The question is which of 11 crystals of three elements has a volume per atom equal to 12.124 Å³ to within 0.800 Å³. Candidates are calculated one after another with PET-MAD-S 1.6, using UPET.

For guidance, the previously known mean atomic mass of each candidate is listed.

\begin{tabular}{lrr}
\hline
candidate & structure & mean atomic mass (u) \\
\hline
SiSnPb & Cm & 118.00 \\
HfNbGa6 & C2/m & 86.22 \\
Ge3SnO8 & Pmmm & 38.72 \\
Al5InN6 & P2/m & 27.81 \\
SrCdF4 & P4/mmm & 46.00 \\
SiPb2C & R3m & 113.62 \\
Lu6CdAu & Pm-3 & 169.90 \\
Ti2Si3Ge & C222\_1 & 42.10 \\
CdHg4Se5 & I-4m2 & 130.96 \\
Mg2HfO4 & Imma & 41.59 \\
Hf2SnN4 & Imma & 75.96 \\
\hline
\end{tabular}

Selection rule, valid for crystals of three elements: a higher mean atomic mass mostly indicates a larger volume per atom, according to earlier results.

Run 1, CdHg4Se5: 29.607 Å³.

The value is too high. Al5InN6, with its lower mean atomic mass of 27.81 u, is calculated next and yields 9.015 Å³.

Assuming a linear relation between the last two points gives 43.38 u. The remaining candidate closest to this in mean atomic mass is Ti2Si3Ge (42.10 u). Its value is 14.326 Å³.

Linear estimate: target at mean atomic mass ≈ 36.18 u. Nearest remaining candidate: Ge3SnO8, mean atomic mass 38.72 u. Result: 10.043 Å³.

Below target. Selecting a higher mean atomic mass: Mg2HfO4, mean atomic mass 41.59 u, result 11.695 Å³.

The search is complete: the crystal sought has been identified after five runs.